For Si5GeSn2 (Pm), the biaxial strain in the (100) plane is sought at which the mean nearest-neighbour distance equals 2.4283 Å within a tolerance of 0.0020 Å. The calculations use LDA in VASP. At settings other than 0, +1.5, +3 and +4.5 %, no runs could be done.

Starting at 0 %, one obtains 2.4143 Å. The current result is too low, and stretching a crystal usually moves its atoms apart. This fixes the side on which the next setting is chosen. At +3 % the calculation gives 2.4405 Å.

By a linear estimate based on the last two runs, the target lies at about +1.6 %. The next run is therefore at +1.5 %, with the result 2.4273 Å. The result therefore agrees with the target of 2.4283 Å within the tolerance, and no further run is needed.